## Which biaxial strain in the (001) plane gives the target minimum direct gap in Ge4TeSeS2 (Pm)

Runs in VASP 6.6.1 with G0W0@PBE are used to find the biaxial strain in the (001) plane at which the minimum direct gap of Ge4TeSeS2 (Pm) comes to 1.09 eV, to within 0.01 eV. The structures used here were relaxed in advance at the rev-vdW-DF2 level. Runs are possible only at -1, 0, +1 and +2 %.

The first run, at −1 %, gives 1.01 eV. Since the first run sat at the edge of the available settings and its value was too low, the remaining settings all lie on one side. Of these, +1 % is tried next and gives 1.11 eV. With the target between the results at −1 % and +1 %, the run at 0 % comes next and gives 1.09 eV. That is within the tolerance, so the search ends here.